For Al3GaIn2N6 (P31m), we look for the strain along [0001] under uniaxial stress at which the mean nearest-neighbour distance equals 1.941 Å within a tolerance of 0.001 Å. The answer is found by running MACE-MPA-0+D3(BJ) calculations in MACE 0.3.16 at several settings. The settings available for runs are -2.4, -1.2, 0, +1.2 and +2.4 %, and each run uses exactly one of them.

At -2.4 %, the starting point, the calculation yields 1.924 Å.

The value so far was too low, and since stretching a crystal usually moves its atoms apart, the search moved to 0 %, which gave 1.935 Å.

A linear estimate from the last two runs places the target near +1.3 %, so the next run is made at the nearest available setting, +1.2 %. It yields 1.941 Å.

As this lies within the tolerance of the target, the search ended at this point.